Finding the pressure that gives V2AlC (P6_3/mmc) a chosen mean nearest-neighbour distance

The task is to find the pressure at which the mean nearest-neighbour distance of V2AlC (P6_3/mmc) reaches 2.150 Å, within 0.002 Å. We answer this with PET-MAD-S 1.6 calculations in UPET. The workflow can run calculations only at 0, 3, 6, 9 and 12 GPa.

A first run at 0 GPa yields 2.191 Å. So far the result is too high, and pressure usually brings the atoms closer together. The search therefore moves to 3 GPa, on the side that corrects this, and obtains 2.180 Å. Fitting a straight line to the last two runs places the target at about 11.2 GPa. We take 12 GPa, the nearest available setting, which yields 2.149 Å. This meets the target within the tolerance, and the search is complete after three runs.